The strain along [100] under uniaxial stress at which the density of Al4CuAu (Cccm) equals 6.206 g/cm³ within 0.006 g/cm³ is sought. Calculations are carried out with PBE in CP2K 2026.2. Runs are possible at the following settings only: -2.4, -1.2, 0, +1.2 and +2.4 %.

The initial setting is +1.2 %, for which the calculation gives 6.227 g/cm³. So far the result is too high. It is known that stretching a crystal usually lowers its density. The search is therefore moved to +2.4 %, and 6.202 g/cm³ is obtained. This result is accepted as within the tolerance, and the search is concluded.